The aim here is to find the strain along [1-100] under uniaxial stress at which AsI3 (R-3) has a density of 5.050 g/cm³, give or take 0.007 g/cm³. Each run uses PET-MAD-S 1.6+D3(BJ) in UPET 0.3.1. The available settings are limited to -1, 0, +1 and +2 %.

At 0 %, the first result is 5.001 g/cm³.

The value so far is too low. Since stretching a crystal usually lowers its density, the next run uses -1 %, which gives 5.047 g/cm³.

Close enough to 5.050 g/cm³, so no further runs are needed.